Minimum direct gap of Li8GeO6 (R-3) as a function of biaxial strain in the (0001) plane

At what biaxial strain in the (0001) plane does the minimum direct gap of Li8GeO6 (R-3) come to 6.97 eV, within 0.02 eV? Calculations with GLLB-SC in GPAW 26.7.0 answer this. All structures are those obtained by prior relaxation with PBEsol. The computed data cover only the settings -0.8, 0, +0.8 and +1.6 %.

The search starts at 0 %, with 7.22 eV. To learn which way lowers the value, which is too high, a second run at +0.8 % follows, with 7.10 eV. A linear estimate places the target at about +1.67 %. The run at the nearest setting, +1.6 %, yields 6.98 eV. The search ends at +1.6 %, where the value of 6.98 eV meets the target.